The task is to find, among 8 crystals that contain chlorine, one whose Debye temperature is 138 K to within 5 K. Each candidate is calculated separately with PET-MAD-S 1.6 in UPET.

For each candidate the mean nearest-neighbour distance is already known from earlier calculations:

| candidate | structure | mean nearest-neighbour distance (Å) |
|---|---|---|
| Ba2AuClO2 | R-3m | 2.4178 |
| Cs2GeSnCl6 | P4/mmm | 2.8934 |
| KHCl2 | I4/mcm | 1.9822 |
| K4PCl | P-6m2 | 3.1862 |
| Na5LiBr2Cl4 | C2 | 2.7356 |
| Rb2CdI2Cl2 | I4/mmm | 2.9776 |
| TlCl | CsCl type | 3.3249 |
| Cs2InAgClF5 | I4mm | 2.3792 |

The choice is guided by earlier results for crystals that contain chlorine, in which a larger mean nearest-neighbour distance mostly comes with a lower Debye temperature.

1. The search starts with Na5LiBr2Cl4, which gives 279 K.
2. Since the value is too high, we choose TlCl, whose mean nearest-neighbour distance is larger, at 3.3249 Å. Its result is 135 K.

The search is therefore complete after two runs, and this crystal is the answer.